Dependence of the density of MgCdTe2 (R3m) on share of Cd replaced by Zn

A target density of 4.81 g/cm³ for MgCdTe2 (R3m), within 0.01 g/cm³, is approached by varying the share of Cd replaced by Zn, with each run computed using PBEsol in VASP. No settings other than 0, 33.3, 66.7 and 100 % were available for the calculations.

At 100 %, a value of 4.68 g/cm³ is obtained. The value from the first run at an extreme setting was found to be too low, which left settings on one side only. 66.7 % was taken next and gave 4.74 g/cm³. From a straight line through the two most recent results, the target is expected at about 28 %. At 33.3 %, the nearest available setting, 4.78 g/cm³ is obtained. A straight line through the last two runs reaches the target at about 8 %. The nearest available setting, 0 %, gives 4.81 g/cm³. The result falls within the tolerance, and the search was terminated at this point.